We looked for a crystal with an ionisation energy of 7.295 eV, within 0.100 eV, among 14 films with (10-10) faces. Each candidate was calculated in turn with PBE0@PBE in GPAW. All structures used here had first been relaxed with PBE.

The table below lists the band gap of the candidates, taken from earlier calculations.

| candidate | crystal structure | film | band gap (eV) |
|---|---|---|---|
| CdTe(10-10) | wurtzite | 8.1 Å | 2.720 |
| GaP(10-10) | wurtzite | 6.7 Å | 2.971 |
| NaSrP(10-10) | P-62m | 20.0 Å | 1.871 |
| Cd3Te2Se(10-10) | – | 12 Å, Se at the surface | 2.399 |
| ZnS(10-10) | wurtzite | 6.7 Å | 4.207 |
| Rb2SnF6(10-10) | P-3m1 | 21.4 Å | 8.197 |
| Al4InN5(10-10) | – | 14 Å, In at the surface | 2.429 |
| GaN(10-10) | wurtzite | 8.4 Å | 3.317 |
| MgZnSe2(10-10) | P6_3mc | 3.6 Å | 4.206 |
| SiGe(10-10) | wurtzite | 3.4 Å, H-capped | 2.966 |
| Zn3CdO4(10-10) | – | 11 Å, Cd at the surface | 2.625 |
| ZnSe(10-10) | – | 10 Å, Se at the surface | 3.348 |
| Ca2PbF6(10-10) | P-3m1 | 13.9 Å | 6.884 |
| Zn3TeSe2(10-10) | – | 10 Å, Te at the surface | 2.647 |

Previous results had indicated that, among films with (10-10) faces, a larger band gap usually meant a higher ionisation energy, and candidates were chosen with this in view.

The first candidate was Al4InN5(10-10), whose ionisation energy came out at 5.937 eV. Too low a value led to MgZnSe2(10-10), whose band gap of 4.206 eV was larger. The calculation gave 7.069 eV. A straight line through the last two results put the target at a band gap of about 4.561 eV. Of the candidates left, ZnS(10-10) came nearest, at 4.207 eV, and it gave 7.247 eV. This crystal matched the target, and the search was complete after three runs.